**Target minimum optical phonon frequency for WC (WC type) and the biaxial strain in the (0001) plane that gets there**

This search looks for the biaxial strain in the (0001) plane giving WC (WC type) a minimum optical phonon frequency of 590 cm⁻¹, with a tolerance of 2 cm⁻¹. Each run is a PBE calculation in CP2K. Runs can only be done at -3, -2, -1 and 0 %. Nothing in between is available.

At 0 % the calculation returns 577 cm⁻¹. Value too low on the first run, at the limit of the range. With only one side left to try, −2 % is the obvious next step. It returns 596 cm⁻¹. The last two runs, joined by a straight line, point to roughly −1.4 %. Running at −1 %, the nearest available, gives 587 cm⁻¹. No setting hits the target. −2 % and −1 % are neighbours and 590 cm⁻¹ lies between their results, but neither is within the tolerance. Closest is −1 % at 587 cm⁻¹. A straight line between the two reaches 590 cm⁻¹ at about −1.3 %.